We search for the biaxial strain in the (110) plane that gives PbBi (P4/mmm) a Fermi velocity of 10.948 ×10⁵ m/s within 0.030 ×10⁵ m/s. The Fermi velocity is calculated with PBE in GPAW. Only the settings -3, -2, -1 and 0 % are available for calculation.

The first run, at 0 %, gives 11.031 ×10⁵ m/s.

A value that is too high at the end of the range leaves only one direction open. This was the case for the first run. The next run used -2 %. The calculation gave 10.697 ×10⁵ m/s.

The runs at -2 % and 0 % lie on either side of the target. The next run, at -1 %, gives 10.935 ×10⁵ m/s.

The target is met within the tolerance. The search ends with this run.